## Screening crystals of space group R3m that contain antimony for a chosen value of the volume per atom

To find which of 10 crystals of space group R3m that contain antimony reaches a volume per atom of 30.45 Å³ within 0.60 Å³, the candidates are calculated one by one with PBE+D3(BJ) in VASP 6.6.1.

The following table gives the known mean atomic mass of every candidate.

```
candidate	mean atomic mass (u)
GeSnSbP	86.02
Bi2Sb2Te2Se3S	118.57
LiSbNF	40.43
Al2SbP	51.67
InBSbN	65.35
Sb2TeSeS	96.43
BiSb7Te12	129.62
ScBi2SbTe6	135.03
ScBi2SbSe6	105.85
ScBi2SbS6	77.70
```

Among crystals of space group R3m that contain antimony, a higher mean atomic mass has mostly gone with a larger volume per atom in earlier results, and the choice of candidates follows this. First, ScBi2SbTe6 is calculated, giving a volume per atom of 31.87 Å³. Since the value is too high, a crystal with a lower mean atomic mass is chosen next. This is BiSb7Te12, with 129.62 u, and it gives 31.68 Å³. Next comes Bi2Sb2Te2Se3S, chosen for its lower mean atomic mass of 118.57 u because the last result was too high, and it yields 28.44 Å³. After three runs, the search ends without a match. Going by the results so far and the rule that guided the search, the wanted crystal should have a mean atomic mass between 118.57 u and 129.62 u, yet none of the untried candidates falls in that range. The closest result was that of BiSb7Te12, with 31.68 Å³.